# Target density of ZnSn3O4 (Pmm2): scan over biaxial strain in the (001) plane

The aim was to find the biaxial strain in the (001) plane at which the density of ZnSn3O4 (Pmm2) reached 5.73 g/cm³, within 0.01 g/cm³. This was answered with MACE-MPA-0+D3(BJ) calculations in MACE. No runs were possible between or beyond the listed settings, which were -2.25, -1.5, -0.75 and 0 %.

A first run at -1.5 % gave 5.68 g/cm³. The result up to this point was too low, and stretching a crystal usually lowers its density. The search therefore went on with -2.25 %, which gave 5.73 g/cm³. At -2.25 %, with 5.73 g/cm³, the target was met after two runs.